**Identifying crystals of two elements with a target density**

Among 12 crystals of two elements, we seek one with a density of 2.693 g/cm³ to within 0.400 g/cm³, calculating the density with r2SCAN in the unnamed code for one candidate at a time.

For each candidate, the mean atomic mass is available in advance and is shown below.

| candidate | mean atomic mass (u) |
|---|---|
| Si5C (I-4m2) | 25 |
| Al7Ir (Cmmm) | 48 |
| InCu (P-3m1) | 89 |
| TiNi (P4/mmm) | 53 |
| CrN (rock salt) | 33 |
| Mo3Sn (Pm-3n) | 102 |
| NbV (CsCl type) | 72 |
| Ag3Ir (P-6m2) | 129 |
| Pt3Sn (P6_3/mmc) | 176 |
| BaPb2 (Pnma) | 184 |
| CuSi2 (I4/mcm) | 40 |
| TiAl (I4_1/amd) | 37 |

Previous results for crystals of two elements reveal a positive correlation: those with a higher mean atomic mass mostly exhibit a higher density. This informs the order of evaluation. The search starts with Al7Ir, yielding 5.267 g/cm³. Since the result lies above the target, the next candidate should have a lower mean atomic mass. The choice is Si5C (25 u), giving 2.559 g/cm³. As this matches the target within the tolerance, the crystal sought has been found and the search terminates.